Among 9 crystals that contain aluminium, we search for one with a mean nearest-neighbour distance of 2.239 Å, within 0.020 Å, calculating each candidate in turn with SevenNet-l3i5 in SevenNet.

The search can draw on the mean atomic mass, known for all candidates and listed below.

| candidate | structure | mean atomic mass (u) |
|---|---|---|
| Al3In5Sb5P3 | Pm | 85 |
| Al3CoNiPt | Amm2 | 66 |
| Al2Ga2InSb4As | Cm | 87 |
| Mo2AlC | P-6m2 | 58 |
| AlGa3TeSeS2 | P1 | 63 |
| AlSb3As4 | Pmm2 | 86 |
| AlGaIn2As4 | Amm2 | 78 |
| Al2B2SbAs3 | Cm | 53 |
| AlGaCu2O4 | Imm2 | 36 |

Among crystals that contain aluminium, a higher mean atomic mass mostly goes with a larger mean nearest-neighbour distance, according to earlier results. The search uses this to pick its next candidate.

First up is Al2Ga2InSb4As, yielding 2.636 Å.

Since the value lies above the target, we choose Mo2AlC for its lower mean atomic mass, 58 u. Its result is 2.334 Å.

On a straight line, the target sits at a mean atomic mass around 49 u. We pick Al2B2SbAs3, whose mean atomic mass of 53 u comes closest, and obtain 2.234 Å.

The result meets the target of 2.239 Å, so this crystal is the answer.